Which biaxial strain in the (100) plane gives Nb5O12 (C2) the density I wanted

The question is at which biaxial strain in the (100) plane the density of Nb5O12 (C2) reaches 3.817 g/cm³, within 0.005 g/cm³. I answered it with PBE calculations in the unnamed plane-wave code. My runs are limited to -0.8, 0, +0.8 and +1.6 %, with nothing in between.

At 0 % the first calculation gives 3.784 g/cm³.
So far the value is too low. We know that stretching a crystal usually lowers its density, so the next setting I tried was -0.8 %. It gave 3.814 g/cm³.
Since this is within the tolerance, I ended the search here.